**Finding the biaxial strain in the (0001) plane that gives YScB2O6 (R-3) the wanted mean nearest-neighbour distance**

The task is to find the biaxial strain in the (0001) plane that brings the mean nearest-neighbour distance of YScB2O6 (R-3) to 1.554 Å, within 0.001 Å, using r2SCAN in VASP 6.6.1. Our options for the calculation are 0, +1, +2 and +3 %. Any answer has to be one of these.

At 0 %, the first calculation comes out at 1.545 Å.

We are too low at this point. The physics helps here: stretching a crystal usually moves its atoms apart. So we move to +2 %, and that gives 1.554 Å.

Close enough to 1.554 Å, and the search ends after two runs.